Problem: at which pressure does the lattice parameter c of Mg2ZnCdO4 (P3m1) reach 10.605 Å, to within 0.006 Å? This is answered by calculations with LDA in VASP 6.6.1. The available settings are 0, 1.5, 3 and 6 GPa. Runs cannot be performed anywhere else.

Starting at 0 GPa, the calculation gives 10.669 Å. So far the result is too high, and pressure usually shortens the lattice parameters. This points to 1.5 GPa, where we obtain 10.638 Å. A straight line through the two latest results meets the target near 3.1 GPa, so the next run is at 3 GPa: 10.607 Å. This falls within the tolerance, which ends the search.